The aim is to find the biaxial strain in the (10-10) plane that brings the density of states near the Fermi level of Co4AgRh (P-6) to 0.852 states/eV per atom within 0.009 states/eV per atom, using PBE calculations performed in VASP. The available runs are restricted to the settings 0, +1.5, +3 and +4.5 %.

The search starts at 0 %, where the result is 0.835 states/eV per atom. Because the initial run was made at the extreme setting and its value was too low, the search could continue in one direction only. At +3 % the value is 0.930 states/eV per atom. Since the results at 0 % and +3 % bracket the target, +1.5 %, which lies between them, is chosen next. It yields 0.879 states/eV per atom. The results for 0 % and +1.5 % enclose the target of 0.852 states/eV per atom, but both miss it by more than the tolerance, and no other setting lies between them. The best available result is 0.835 states/eV per atom, for 0 %. A linear estimate puts the target at about +0.6 %.

The following table summarises every run in the order in which it was carried out.

```
strain (%)	DOS within 0.2 eV of the Fermi level (states/eV per atom)
0	0.835
3	0.930
1.5	0.879
```